This example shows how to search 11 crystals that contain tin for a maximum atomic spin moment of 1.8 μB, to within 0.2 μB, by calculating the maximum atomic spin moment of one candidate at a time with PBE+U in VASP.

The table below lists the volume per atom of each candidate, taken from earlier calculations.

```
candidate	structure	volume per atom (Å³)
Li3Ni4SnO8	P-1	9.5
Eu3Ir4Sn4	I-43m	24.6
MnNi2Sn3O9	C2/c	11.9
Eu5Al3Ga2Sn	P-6m2	27.3
Gd6Mg17Sn6C	Fm-3m	23.8
EuV6Sn6	P6/mmm	19.1
CrTlSnF7	Cmcm	15.8
MnCrSnO4	P2_12_12_1	13.6
LiNiSnO4	Imma	11.4
RbFeSnO4	P31c	20.1
Sr4MnSn3O12	P4/mmm	13.4
```

A helpful pattern from earlier results on crystals that contain tin is that a larger volume per atom usually comes with a larger maximum atomic spin moment. We follow it when choosing.

The search starts with Gd6Mg17Sn6C, for which we obtain 7.0 μB.

That is too high, so we pick a crystal with a smaller volume per atom: Li3Ni4SnO8, whose volume per atom is 9.5 Å³. It gives 1.8 μB.

We have found it: Li3Ni4SnO8 gives 1.8 μB after two runs.